Calculations with non-SCC DFTB+LJ in DFTB+ 25.1 seek the number of layers at which the band gap of BN (Fmm2) equals 3.758 eV, within 0.009 eV. The geometries come from an earlier relaxation with rev-vdW-DF2. The possible settings are 1, 2, 3 and 5 layers. Values between them were not calculated.

A first calculation at 1 layer yields 3.939 eV.

A result that is too high at an extreme setting leaves settings on one side only. The search therefore continued with 2 layers. This run gave 3.841 eV.

The last run came closer without reaching the target. The search continues to 5 layers. This yields 3.764 eV.

The result lies within the tolerance. No further runs were needed.